Our question: at what biaxial strain in the (001) plane does the in-plane stress of Sr2Pb2SO3 (Fmm2) reach -1.125 GPa, within 0.100 GPa? We answer it with rev-vdW-DF2 calculations in VASP. The available settings are -1.6, -0.8, +0.8 and +1.6 %. No values in between can be computed here.

We start at +1.6 %. The result is 1.417 GPa.

Physics tells us that more stretching needs more tensile stress. The value is too high, so we step to -0.8 %. The result is -0.635 GPa.

Draw a straight line through the last two runs. It reaches the target at about -1.37 %. The nearest available setting is -1.6 %. It gives -1.138 GPa.

This is close enough to the target of -1.125 GPa. We stop here.

Here is the full list of runs. The order is the order of calculation.

| strain (%) | in-plane stress (GPa) |
|---|---|
| 1.6 | 1.417 |
| -0.8 | -0.635 |
| -1.6 | -1.138 |